### Searching among crystals that contain lead for a given elastic constant C11

Among 10 crystals that contain lead, we seek one with an elastic constant C11 of 254.09 GPa (within 9.00 GPa). Candidates are calculated singly, with MACE-MPA-0 in MACE 0.3.16, until one meets this. Each candidate's mean nearest-neighbour distance, known from earlier work of this kind, is given in the table that follows.

```
candidate      structure  mean nearest-neighbour distance (Å)
Si14GePb           P-42m                                 2.40
LaPbB12           P4/mmm                                 1.89
BaCaAl4Si2Pb2       P3m1                                 2.71
Si5SnPbC5           P3m1                                 2.00
SrSn2PbO6          Fm-3m                                 2.23
ZrTiPb2O6         P4/mmm                                 2.18
CdPb3Te4            R-3m                                 3.21
Sn2PbO4         P4_2/mbc                                 2.20
ZrNbPb2O6           I4mm                                 2.11
Mg4PbAs2P2        P4/mmm                                 2.62
```

Within crystals that contain lead, earlier calculations suggest that a larger mean nearest-neighbour distance usually comes with a lower elastic constant C11. That tendency guides which candidate is tried next.

Starting with BaCaAl4Si2Pb2, we obtain an elastic constant C11 of 64.83 GPa.

That is too low, so the next candidate is a crystal with a smaller mean nearest-neighbour distance: ZrNbPb2O6, whose mean nearest-neighbour distance is 2.11 Å. It gives 171.96 GPa.

The result is below the target. We therefore move to a smaller mean nearest-neighbour distance and take LaPbB12 (1.89 Å), which gives 372.14 GPa.

From the last two results, a straight line suggests a mean nearest-neighbour distance of about 2.02 Å. The remaining candidate closest to this is Si5SnPbC5 (2.00 Å), giving 257.78 GPa.

The result fits the target, so this is the crystal in question. In all, four runs were made.